The aim is to find, among 10 crystals of space group R-3m, a crystal whose elastic constant C12 equals 139.62 GPa to within 4.00 GPa. Candidates are evaluated successively by SevenNet-l3i5 calculations with SevenNet 0.13.0. Previously calculated values of the volume per atom are available for all candidates and are reported in the table that follows.

```json
[
  {"candidate": "Mn2ZnNi4Si", "volume per atom (Å³)": 11.70},
  {"candidate": "FeCoSi4", "volume per atom (Å³)": 12.89},
  {"candidate": "InFe6Si", "volume per atom (Å³)": 12.51},
  {"candidate": "Co2Ni2Pd", "volume per atom (Å³)": 11.81},
  {"candidate": "Al4CuRu", "volume per atom (Å³)": 16.89},
  {"candidate": "In2SbP", "volume per atom (Å³)": 25.05},
  {"candidate": "AlAuO2", "volume per atom (Å³)": 11.19},
  {"candidate": "LiAlTe2", "volume per atom (Å³)": 24.92},
  {"candidate": "LiAu3O2", "volume per atom (Å³)": 16.27},
  {"candidate": "CoIrSi2Ge2", "volume per atom (Å³)": 15.09}
]
```

As earlier results for crystals of space group R-3m show, candidates whose volume per atom is larger usually have an elastic constant C12 that is lower. The search is steered by this trend.

The initial candidate, Al4CuRu, returns an elastic constant C12 of 76.02 GPa. The value lies below the target. The next candidate, Mn2ZnNi4Si, has a smaller volume per atom of 11.70 Å³ and gives 107.20 GPa. With the result too low, AlAuO2 is selected for its smaller volume per atom (11.19 Å³). Its calculated value is 137.99 GPa. This crystal is therefore the one sought, and the search ends after three runs.